## Search among crystals of four elements for a target effective hole mass

This search determines which of 17 crystals of four elements reaches an effective hole mass of 2.397 mₑ within 0.100 mₑ. The effective hole mass is obtained with PBE in VASP, for one candidate per run. Earlier calculations give the following values of band gap for the candidates.

```
candidate          band gap (eV)
VZn4AlO8 (P2/m)            0.618
Zn4HgTeSe4 (Imm2)          0.366
YMg4NbO8 (I-4)             3.135
ZrHf2MoO8 (Pmm2)           0.506
Pb4Te2SeS (Pmm2)           0.463
Sc3In3B2N8 (P3m1)          0.399
YSc2AlN4 (C2/m)            0.382
Al8GaInAs10 (Cm)           1.187
TaInSi2O8 (I-4m2)          3.556
NaLi3Nb4O12 (R3)           3.938
LiAgCO3 (Pm)               1.539
Si6GeSnC8 (Cm)             0.833
Mg2Cd6Se5S3 (Cm)           0.923
ScGa2InO6 (P-3m1)          1.939
La2ZrPbO6 (R-3)            2.617
La2MgP2Te (P-6m2)          1.310
NaLaHf2O6 (Amm2)           3.720
```

Among crystals of four elements, a larger band gap has mostly gone with a larger effective hole mass in earlier results. The next candidate is chosen on this basis.

Starting with Sc3In3B2N8, the calculation yields an effective hole mass of 0.478 mₑ.

Below target. Selecting a larger band gap: La2ZrPbO6, band gap 2.617 eV, result 0.945 mₑ.

To raise the result, NaLi3Nb4O12 is chosen, whose band gap is larger (3.938 eV). Its value is 2.391 mₑ.

With 2.391 mₑ, NaLi3Nb4O12 fulfils the condition, and the search ends after three runs.